Exercise: screening crystals that contain copper for a target longitudinal speed of sound

Problem: which of 10 crystals that contain copper has a longitudinal speed of sound of 4.0 km/s, within 0.1 km/s? We calculate the longitudinal speed of sound one candidate at a time, with PET-OMat-S in UPET. We already know the mean nearest-neighbour distance for every candidate from earlier calculations. They are collected in the following table.

| candidate | mean nearest-neighbour distance (Å) |
|---|---|
| Nb2Cu3 (P4/nmm) | 2.61 |
| CoNiCu2 (I-4m2) | 2.52 |
| CoCu2SiTe4 (I-42m) | 2.57 |
| HfCu3 (P6_3/mmc) | 2.64 |
| Al2CuRu (Cmme) | 2.56 |
| Cu3Ru (C2/m) | 2.50 |
| K3Na3Cu6As4 (Cm) | 2.71 |
| CoCu2SnS4 (C2) | 2.30 |
| Cu3Ru (Pmmm) | 2.49 |
| LaNiCu4 (Cmmm) | 2.58 |

Earlier results give us a guide for crystals that contain copper. In them, the mean nearest-neighbour distance and the longitudinal speed of sound mostly move in opposite directions. So a larger mean nearest-neighbour distance points to a lower longitudinal speed of sound. A first calculation for K3Na3Cu6As4 yields a longitudinal speed of sound of 3.1 km/s. Too low. Next comes Nb2Cu3, with a smaller mean nearest-neighbour distance of 2.61 Å. It yields 4.8 km/s. The linear estimate gives a mean nearest-neighbour distance of 2.66 Å. The best match left is HfCu3, at 2.64 Å. The calculation gives 4.0 km/s. The value matches the target within the tolerance. This crystal is the one sought, found after three runs.